The density of WMoN (R3m) is to be brought to 13.822 g/cm³, within 0.010 g/cm³, by a suitable choice of pressure. The calculations use PBEsol in VASP. The choice is limited to 0, 1.5, 3, 4.5 and 6 GPa, since these are the only settings at which runs can be made.

The result of the first run, at 6 GPa, is 13.940 g/cm³. It is known that pressure raises the density. As the value obtained so far is too high, the search moves to 4.5 GPa, and the result there is 13.884 g/cm³. A linear estimate from the last two results places the target near 2.8 GPa, so the next run is at 3 GPa, the closest setting. It gives 13.828 g/cm³. This result, 13.828 g/cm³ at 3 GPa, lies within the tolerance, and the search ends after three runs.